## Biaxial strain in its plane needed for a chosen mean nearest-neighbour distance in Sb4Se3S3 (single layer)

This search finds the biaxial strain in its plane for which the mean nearest-neighbour distance of Sb4Se3S3 (single layer) equals 2.605 Å within 0.001 Å. Calculations: PBE, VASP 6.6.1. The search is limited to -1, 0, +1 and +2 %. Runs at other settings are not possible.

First run: +1 %, giving 2.598 Å.
The value so far is too low. Since stretching a crystal usually moves its atoms apart, the next setting is +2 %. It gives 2.605 Å.
This is within the tolerance, so the search ends.